This section searches 14 crystals that contain germanium for a band gap of 3.177 eV, with a tolerance of 0.200 eV. We compute the band gap of one candidate after another with HSE06 in VASP. A relaxation with PBE precedes these calculations and fixes the crystal structures.

Before any calculation, we have the mean atomic mass of every candidate, as follows.

```
candidate     structure  mean atomic mass (u)
SiGe7              Amm2                 67.06
Si2GeCO8             P3                 22.40
SiGeAs8C4         P-43m                 53.44
Zn4SiGe2SnN8         P1                 41.60
HfSi2GeO8         I-4m2                 36.27
ZrTiGe2O6        P4/mmm                 38.03
SiGe2Sn             R3m                 73.01
GeAs2S4            Pnma                 50.10
ZrSiGeO6             P2                 31.99
SiGePbO6             P2                 44.88
Zn2GeSnO6            R3                 41.81
Sr2HfGeO6         Fm-3m                 52.24
Ge2Sn2TeSe3          Cm                 93.40
ZrHfTiGeO8           P2                 43.18
```

The choice of the next candidate follows a trend seen in earlier results for crystals that contain germanium: a higher mean atomic mass mostly comes with a smaller band gap.

1. We begin with SiGe7, which gives 0.705 eV.
2. We are below the target and move to SiGePbO6, whose mean atomic mass of 44.88 u is lower. This gives 3.042 eV.

This crystal matches the target 3.177 eV and ends the search after two runs.